I searched 11 crystals that contain aluminium for a formation energy of -0.703 eV/atom, allowing 0.100 eV/atom either way, calculating one candidate at a time with MACE-MPA-0 in MACE.

Each candidate's volume per atom is known from earlier calculations and is given in the following table.

```
candidate,structure,volume per atom (Å³)
GaAl3N4,Pmm2,10.267
AlCu2AgTe4,I-42m,28.568
Al4B2As5P,Cm,19.675
Zr2AlSi2,Immm,16.962
Al3Ga2AsN6,Cm,11.845
Al2CoNi,P2/m,12.295
TaNbAl2O8,Immm,10.662
Al3In2AsP4,R3m,23.444
Y2AlGaN4,P3m1,14.755
LuScAl2O6,Fm-3m,9.696
Al5Sb4As,I-4,28.428
```

For crystals that contain aluminium, the earlier data suggest a pattern: the volume per atom and the formation energy mostly rise together. So when I needed a higher formation energy, I looked at candidates with a larger volume per atom. For the first candidate, Al3In2AsP4, I obtained -0.426 eV/atom. Since the result was too high, the next candidate needed a smaller volume per atom. I chose Al4B2As5P, with 19.675 Å³, and got -0.176 eV/atom. Against the rule of thumb, Al4B2As5P took the value further from the target. The volume per atom evidently does not decide everything, but I continued the search. Since the result was too high, the next candidate needed a smaller volume per atom. I chose Zr2AlSi2, with 16.962 Å³, and got -0.753 eV/atom. Zr2AlSi2 gives -0.753 eV/atom, close enough to -0.703 eV/atom. In total I needed three runs.